# Finding the biaxial strain in the (001) plane that gives MnCoNiPt (Pmmm) a target mean nearest-neighbour distance

We look for the biaxial strain in the (001) plane at which MnCoNiPt (Pmmm) has a mean nearest-neighbour distance of 2.5986 Å, within 0.0006 Å, using SevenNet-0 calculations in SevenNet 0.13.0. Calculations are available only at the following settings: -1.5, 0, +1.5 and +3 %.

Starting at −1.5 %, the run gives 2.5734 Å. So far the result is too low. It is known that stretching a crystal usually moves its atoms apart. The search therefore continues with +1.5 % and obtains 2.6006 Å.

The target lies between the results at −1.5 % and +1.5 %, so 0 % comes next. It gives 2.5990 Å. The result is close enough to the target of 2.5986 Å, and the search stops here. Interpolating between the runs puts the exact value of 2.5986 Å at about −0.02 %.